### Finding the share of N replaced by C at which Nb4N3 (I4/mmm) has a desired lattice parameter a

Calculations with PET-OMAD-S in UPET 0.3.1 were used to locate the share of N replaced by C at which the lattice parameter a of Nb4N3 (I4/mmm) came to 6.2533 Å, within 0.0040 Å. Only the settings 0, 16.7, 50, 83.3 and 100 % were available for the calculations.

The first run, at 16.7 %, gave 6.1865 Å. The value so far was too low, so a second calculation was performed at 83.3 % to determine the direction. This gave 6.2372 Å.

The previous step moved toward the target without reaching it. A run further along, at 100 %, yielded 6.2508 Å. This met the target of 6.2533 Å within the tolerance, completing the search after three runs.